This search looks for a crystal with an effective hole mass of 1.30 mₑ, within 0.07 mₑ, among 12 crystals of four elements. The effective hole mass is calculated with MS2 in VASP, one candidate at a time. The structures used here come from a prior relaxation with PBEsol.

For each candidate, the band gap is already known from earlier calculations. The table shows these values.

```
candidate   structure  band gap (eV)
AgBi2S3Br      P2_1/m          0.791
K2YTe2F          Cmmm          1.243
Na2Ag2TeSe     P4/nmm          0.409
Sr2TiPbO6      P4/mmm          1.510
Li2NbBiO6         R-3          1.673
RbAuI2Br          P-1          0.302
AlInSbP          P3m1          0.476
TiSiSn2O8        P3m1          3.411
Rb2Au2IBr5         P1          0.391
Mg4TeSeS2         R3m          1.910
HfSi2GeO8       I-4m2          1.918
HfZn2SiO6          R3          3.720
```

The choice of candidates is guided by earlier results for crystals of four elements. In these, the effective hole mass is mostly larger when the band gap is larger.

The search begins with AgBi2S3Br, which gives an effective hole mass of 0.54 mₑ. The result lies below the target. The search moves to a larger band gap. The next candidate is Li2NbBiO6, with 1.673 eV. It yields 1.95 mₑ. Fitting a straight line to the last two results gives a band gap of about 1.266 eV. Of the candidates left, K2YTe2F is closest, with 1.243 eV. It yields 0.57 mₑ. The linear estimate through the last two points is a band gap of about 1.470 eV. No remaining candidate matches it exactly. Sr2TiPbO6 is nearest, at 1.510 eV, and gives 1.26 mₑ. This crystal meets the tolerance. The search among candidates is complete.